# Determination of the pressure that yields a prescribed melting point in HfRh3 (Cu3Au type)

A sequence of runs with r2SCAN in VASP is carried out to identify the pressure at which the melting point of HfRh3 (Cu3Au type) equals 2368.59 K within 20.00 K. Melting points come from a machine-learned potential, with a correction to r2SCAN. The settings considered here are restricted to 0, 4, 8 and 12 GPa.

At 0 GPa, a value of 2222.29 K is obtained. The first calculation used the setting at one end of the range and gave a value below the target. The search was accordingly restricted to the remaining side, where 4 GPa yielded 2371.26 K. With this value, the target of 2368.59 K is met within the tolerance, so the search was ended after two runs.